The question is which pressure gives KBiO2 (R-3m) a band gap of 1.016 eV, within 0.005 eV. It is answered by calculations with PBE, carried out in VASP 6.6.1. Calculations are available only at the following settings: 0, 5, 10 and 15 GPa.

At 0 GPa, the first run yields 0.932 eV.

The first run was made at a setting at one end of the range, and its value was too low, so only settings on one side remain. The next run therefore uses 5 GPa, which gives 0.983 eV.

A straight line through the last two runs reaches the target at about 8.2 GPa. The nearest available setting is 10 GPa, which gives 1.015 eV.

The result agrees with the target of 1.016 eV within the tolerance, so the search stops here.